## Matching a prescribed band gap within a set of crystals of three elements

Which of 10 crystals of three elements has a band gap of 2.87 eV, within 0.10 eV? We calculate band gap for one candidate at a time, at the LDA level with Quantum ESPRESSO. Before the present calculations, each structure was relaxed with HSE06. The mean atomic mass of each candidate is already known and listed below.

```
candidate                  mean atomic mass (u)
PbGeO3 (cubic perovskite)                  65.6
Ca2SnO4 (Pbam)                             37.6
MgTiO3 (R3c)                               24.0
ZrSnO4 (I4_1/a)                            45.7
LiNbSe3 (R3c)                              67.4
AlBN2 (R3m)                                16.5
AgInTe2 (I-42d)                           119.5
ZrGeO4 (I4_1/a)                            38.0
W3MoO12 (I4mm)                             52.5
SrPbO2 (P-3m1)                             81.7
```

Earlier results for crystals of three elements indicate that those with a higher mean atomic mass mostly have a smaller band gap, which is used to guide the search.

For LiNbSe3, the first candidate, the calculated band gap is 0.73 eV.

A lower mean atomic mass is needed, and MgTiO3 (24.0 u) is calculated next, returning 3.47 eV.

From a straight line through the two latest points, the target lies near a mean atomic mass of 33.5 u. We calculate Ca2SnO4, at 37.6 u, and obtain 2.84 eV.

This identifies the crystal sought, which concludes the search.